**Selection among crystals of two elements by maximum zone-centre phonon frequency without LO shift**

We search 11 crystals of two elements for a maximum zone-centre phonon frequency without LO shift of 239.22 cm⁻¹, allowing a tolerance of 5.00 cm⁻¹. Each candidate is treated individually with UPET at the PET-OMat-S level. Known values of mean atomic mass for the candidates are given below.

```
candidate	mean atomic mass (u)
V2S5 (C2/c)	37
Pd4C (Pm-3m)	88
Cu3Ir (C2/m)	96
SrAl4 (I4/mmm)	39
RuRe3 (P2_1/m)	165
MgAl4 (R-3m)	26
TaGe (zinc blende)	127
Ta5Mo3 (P4/mmm)	149
MgTi (R-3m)	36
Si9C (Cm)	26
CrCo2 (I4/mmm)	57
```

The choice of the next candidate is informed by earlier results for crystals of two elements, in which the maximum zone-centre phonon frequency without LO shift tends to be lower where the mean atomic mass is higher.

1. We begin with RuRe3, for which the maximum zone-centre phonon frequency without LO shift comes out as 186.16 cm⁻¹.
2. The value lies below the target. The next candidate, Ta5Mo3, has a lower mean atomic mass of 149 u and gives 220.21 cm⁻¹.
3. A linear estimate from the two most recent results suggests a mean atomic mass of approximately 140 u. The nearest remaining candidate is TaGe, with 127 u, which yields 232.31 cm⁻¹.
4. This result is too low, so a crystal with a lower mean atomic mass is chosen next: Cu3Ir, with a mean atomic mass of 96 u. It gives 242.52 cm⁻¹.

With this result, the desired crystal has been found after four runs in total.